# Finding a given volume per atom among crystals that contain gallium

Search among 11 crystals that contain gallium for a volume per atom of 13.067 Å³ (tolerance 0.600 Å³). Each candidate run separately, PET-OMAD-S in UPET 0.3.1.

Listed below: candidates and mean atomic mass (known beforehand).

```
candidate,structure,mean atomic mass (u)
Ga2InSb2As,I-4m2,95
Al2GaPN2,Cm,30
AlGa2InSb4,Cm,96
AlGa4As5,R3m,68
Ga2InSbAs2,P3m1,88
AlGaAg2Te4,I-4,103
GaIn3As4,R3m,89
Ga4SbAsP2,Cm,67
GaSi,I-4m2,49
Sc3Al3Ga2P8,Cmm2,38
GaPd,P2_13,88
```

Previous results for crystals that contain gallium: higher mean atomic mass, mostly larger volume per atom. Used to order the candidates.

Ga2InSb2As first. Result 28.394 Å³.

Above target, so lower mean atomic mass next: Sc3Al3Ga2P8, mean atomic mass 38 u, gives 22.204 Å³.

Above target. The next candidate, Al2GaPN2, has a lower mean atomic mass of 30 u and returns 13.379 Å³.

Al2GaPN2 reaches 13.379 Å³, which meets the target. Three runs in total.